For Si5Ge3 (P3m1), the biaxial strain in the (0001) plane is to be found at which the volume per atom equals 21.276 Å³ within 0.050 Å³. Runs are made with PBE in GPAW. Only the settings -3, -2, -1 and 0 % can be used for runs.

A first calculation is made at −3 %, with the result 20.583 Å³. Because stretching a crystal usually gives it more volume, a value that is too low indicates on which side the search should continue. Accordingly, −2 % is tried next, and 20.934 Å³ is obtained.

A linear estimate from the last two results places the target near −1.0 %. The closest setting available is −1 %, which yields 21.292 Å³. The tolerance is met, and no further runs are needed. In all, three runs were made.